The search is among 9 crystals that contain oxygen. The target is a mean nearest-neighbour distance of 2.340 Å, within 0.020 Å. Calculations are made singly, with MACE-MPA-0+D3(BJ) in MACE 0.3.16. The candidates are listed below, with their known mean atomic mass.

```
candidate,mean atomic mass (u)
Na2TeO3 (P321),36.93
BaZrAl2O6 (I-42m),37.85
CeO2 (fluorite),57.37
GeSb2O5 (Cmc2_1),49.52
MgZn6O7 (C2/m),37.76
SnPbO3 (P4mm),74.78
Ba2SrTi3O9 (P-3m1),43.32
BaSrZrPbO6 (F-43m),61.94
SiGe2SnO8 (P3m1),35.00
```

The choice is guided by earlier results for crystals that contain oxygen. In these, a higher mean atomic mass mostly went with a larger mean nearest-neighbour distance. First, BaZrAl2O6 is calculated. The result is 2.031 Å. This is too low. So a crystal with a higher mean atomic mass is taken next: CeO2, with 57.37 u. It gives 2.351 Å. This crystal is accordingly the one looked for, and no further crystals are examined.